Our aim is a lattice parameter a of 4.170 Å for CdPbS2 (P3m1), within 0.004 Å, by choosing the pressure. We find the right setting through r2SCAN calculations done with GPAW. Keep in mind that runs are possible at 0, 0.5, 1 and 2 GPa and at no other settings.

We begin at 0 GPa, which gives 4.186 Å.

We know that pressure usually shortens the lattice parameters. With the current value too high, this points to 1 GPa as the next setting, and the run there gives 4.151 Å.

If we draw a straight line through the last two results, it meets the target near 0.46 GPa. We therefore run at 0.5 GPa, the closest available setting, and obtain 4.168 Å.

The run at 0.5 GPa gives 4.168 Å, close enough to 4.170 Å, and the search ends after three runs.